Using GPAW 26.7.0 with r2SCAN+D3(BJ), runs at several settings were made to find the pressure at which the lattice parameter c of Nb2WS6 (P-6m2) is 18.2374 Å, within 0.0200 Å. Only the settings 0, 0.5, 1, 1.5 and 2 GPa were available for the runs.

I started with a run at 2 GPa, which gives 18.1947 Å. Physics gives a clear hint here: pressure usually shortens the lattice parameters. With the value too low, the next setting to try was 1.5 GPa, and it produced 18.2988 Å. Neither 1.5 GPa nor 2 GPa meets the tolerance, although the target of 18.2374 Å lies between their results and the two settings are neighbours. The closest result is 18.1947 Å, from 2 GPa. Drawing a straight line between both results gives about 1.79 GPa for the target.